Matching a wanted effective electron mass within a set of crystals that contain silver

This brief records a search among 11 crystals that contain silver for an effective electron mass of 0.39 mₑ (tolerance 0.02 mₑ). Each candidate is calculated in turn with VASP at the r2SCAN level.

For each candidate, the band gap has already been calculated. These values are as follows.

```
candidate      structure  band gap (eV)
MgAg2C2O6            R-3          1.858
Rb2InAgCl6         Fm-3m          1.521
CuAgBi2O4          P-6m2          0.724
Cs2InAgCl2F4      I4/mmm          2.644
Cu2AgBr3            Cmcm          1.073
Ag2HgSiTe3Se          Cm          0.448
Cs2Ag4BrCl5         Amm2          2.718
InAgTeS       I2_12_12_1          0.675
CsKTiAg2Te4         Pma2          1.121
ZnAgSbO4             I-4          0.636
InAgSi2O6          I-42m          0.706
```

For crystals that contain silver, previous results indicate that the effective electron mass is mostly larger where the band gap is larger. The choice of candidates is guided accordingly.

1. For the first candidate, Ag2HgSiTe3Se, the effective electron mass comes out as 0.11 mₑ.
2. The value lies below the target. Moving to a larger band gap, the next choice is CsKTiAg2Te4 (band gap: 1.121 eV), with the result 1.05 mₑ.
3. A linear estimate places the target at a band gap of about 0.648 eV. The closest remaining choice, ZnAgSbO4 with 0.636 eV, returns 0.29 mₑ.
4. On a linear estimate from the last two results, a band gap of roughly 0.700 eV is required. The nearest remaining candidate is InAgSi2O6, at 0.706 eV, which yields 0.39 mₑ.

This crystal therefore meets the requirement, and the search concludes after four runs.